There are 11 crystals that contain phosphorus to choose from. The target is an effective electron mass of 0.54 mₑ, with a tolerance of 0.02 mₑ. The candidates are calculated one after another with r2SCAN in VASP. Earlier calculations provide the minimum direct gap of all candidates. These values are listed below.

```
candidate    structure  minimum direct gap (eV)
InP        zinc blende                      1.0
K4CdAsP            R3m                      1.1
KMg4As2P        P4/mmm                      1.7
Be3P2             Ia-3                      1.2
K4CdP2            R-3m                      1.3
Ca2SiSnP4          I-4                      2.2
CaMg2PN         P4/mmm                      0.6
GaIn4AsP4          R3m                      0.5
K2PO3F            Pnma                      5.4
MgZnPI            Pmm2                      2.5
Al4SbP3           Amm2                      0.8
```

Among crystals that contain phosphorus, a larger minimum direct gap mostly goes with a larger effective electron mass. This is known from earlier results. It helps us choose the next candidate.

1. First, GaIn4AsP4 is calculated. The result is 0.08 mₑ.
2. The value lies below the target. A crystal with a larger minimum direct gap is therefore next. This is K2PO3F, at 5.4 eV. The result is 0.53 mₑ.

This crystal meets the target. No further candidates need to be checked.